Density of Ga2TeS (Fmmm) as a function of pressure

We look for the pressure at which Ga2TeS (Fmmm) has a density of 5.52 g/cm³. A deviation of up to 0.03 g/cm³ is accepted. Each run is an r2SCAN calculation with VASP. The list of possible settings is fixed: 0, 1.5, 3 and 4.5 GPa. Runs at other settings are not possible.

Starting point: 0 GPa. This gives 4.86 g/cm³. The search stands at a value that is too low. It is known that pressure raises the density. Following that, the next setting is 3 GPa. It gives 5.32 g/cm³. A straight line through the last two runs reaches the target at about 4.3 GPa. The nearest available setting is 4.5 GPa, which gives 5.51 g/cm³. The result falls within the tolerance. The search is done, with three runs in total.

The runs above are summed up in the next table. Rows follow the order of the runs.

| pressure (GPa) | density (g/cm³) |
|---|---|
| 0 | 4.86 |
| 3 | 5.32 |
| 4.5 | 5.51 |